We look for the strain along [11-20] under uniaxial stress that gives SiGe (R-3m) a volume per atom of 21.74 Å³, to within 0.02 Å³, using PET-MAD-S 1.6 in UPET. The only settings we can calculate are 0, +1, +2 and +3 %.

The run at 0 % gives 21.40 Å³.

The current value is too low. Because stretching a crystal usually gives it more volume, the search continues with +2 % and gets 21.62 Å³.

From the last two runs a straight line gives roughly +3.1 %. We take +3 % as the nearest setting. Result: 21.73 Å³.

Target reached: +3 % gives 21.73 Å³. Total: three runs.